Which of 10 films that contain carbon has an electron affinity of 3.4 eV, within 0.1 eV? To answer this, we calculate the electron affinity of one candidate after another with PBEsol in GPAW 26.7.0.

The table below lists the band gap of the candidates, as obtained in earlier calculations.

```
candidate	crystal structure	film	band gap (eV)
SiGePbC(11-20)	P3m1	3.8 Å	0.81
Si3Ge2C(100)	I-4m2	3.7 Å, H-capped	0.96
GeSiC2(100)	P-4m2	4.7 Å, H-capped	2.60
Zn5Si5C5S3O2(11-20)	–	8 Å, O at the surface	0.49
GeSn2C(11-20)	R3m	5.9 Å	0.17
Ba2Li2CS(11-20)	P-6m2	6.2 Å	0.28
Ge3C(11-20)	R3m	3.6 Å	0.50
CsCSN(100)	Pnma	11.9 Å	4.26
K4TeC4S3N4(010)	–	13 Å, Te at the surface	3.55
Si2GeC(110)	I-42d	3.5 Å	0.68
```

Earlier results for films that contain carbon show that those with a larger band gap mostly have a smaller electron affinity. This guides the choice of the next candidate.

The first candidate is Si2GeC(110). Its electron affinity comes out as 4.3 eV. Too high a value calls for a larger band gap. The next candidate is GeSiC2(100), at 2.60 eV, and it yields 2.3 eV. Too low a value calls for a smaller band gap. The next candidate is Si3Ge2C(100), at 0.96 eV, and it yields 3.4 eV. This meets the requirement, and the search is complete after three runs.